**Finding a crystal with the wanted band gap among crystals that contain chlorine**

To find which of 14 crystals that contain chlorine had a band gap of 0.6 eV (tolerance 0.1 eV), I calculated the band gap candidate by candidate using GPAW 26.7.0 with PBE+D3(BJ). I started from the formation energy values that earlier calculations had produced for the candidates:

| candidate | formation energy (eV/atom) |
|---|---|
| Zr2Br5Cl3 (P1) | −1.76 |
| Mg2BrCl3 (C2/m) | −1.95 |
| ZrCl2 (R3m) | −1.84 |
| CuSbCl4 (P2/m) | −0.71 |
| ScCuPCl (R3m) | −0.73 |
| ReMoP2Cl2 (Cm) | −0.15 |
| LuTaCl8 (P2) | −1.76 |
| HfSnCl8 (P2) | −1.50 |
| TiCl4 (C2/c) | −1.68 |
| Cs2CaH2Cl2 (P4/mmm) | −1.36 |
| CuBiCl4 (C2/m) | −0.80 |
| NbAlAs2Cl2 (P2/m) | −0.50 |
| ScAlCl6 (R3) | −1.96 |
| TaInAs2Cl2 (Pm) | −0.40 |

For crystals that contain chlorine, a higher formation energy had mostly gone with a smaller band gap in earlier results. I chose candidates with that in mind.

1. The search began with ReMoP2Cl2, for which I got 0.0 eV.
2. The result fell short, so the next pick was TaInAs2Cl2, which has a lower formation energy (−0.40 eV/atom). That gave 0.0 eV.
3. Since the value was too low, I went for CuSbCl4, with a lower formation energy of −0.71 eV/atom. It came out at 0.6 eV.

That was within the tolerance of the target, so this crystal was the one I was looking for.